**Matching a required density within a set of crystals that contain iron**

The aim is to find, among 14 crystals that contain iron, one with a density of 5.80 g/cm³ to within 0.40 g/cm³. I compute the density for one candidate at a time using PET-OMat-S in UPET.

I use the known mean atomic mass of the candidates, given below, to guide the search.

| candidate | mean atomic mass (u) |
|---|---|
| CaMgFe4O8 (R3m) | 29.70 |
| Fe2Ni2Pt3Ir (Pmmm) | 125.82 |
| Fe2CS (Pmc2_1) | 38.94 |
| FeCo2S4 (C2/m) | 43.14 |
| Fe2Ni3Pd2Ir (Pmm2) | 86.60 |
| Fe3Co (Pmma) | 56.62 |
| Ca2TaFeO6 (I4/m) | 41.29 |
| FeRu (Fd-3m) | 78.46 |
| MnFe2Ni (Pmmm) | 56.33 |
| Mn2Fe3Ni3 (Pmm2) | 56.69 |
| LaFeO3 (P3m1) | 48.55 |
| Fe3PdIr3 (R3) | 121.52 |
| GaFe2Co (Heusler) | 60.09 |
| Fe2Co4AgSi (R-3m) | 60.42 |

In earlier results for crystals that contain iron, candidates with a higher mean atomic mass mostly showed a higher density. I choose the next candidate accordingly. For the first candidate, Fe3PdIr3, the calculation gives 14.82 g/cm³. The value lies above the target, so I select FeCo2S4, with a lower mean atomic mass of 43.14 u. I find 5.24 g/cm³. Drawing a straight line through the two most recent results, I place the target at a mean atomic mass of about 47.72 u. Among those left, LaFeO3 (48.55 u) lies nearest and gives 5.69 g/cm³. This crystal matches the target of 5.80 g/cm³ within the tolerance, so it is the one I was looking for. The search took three runs.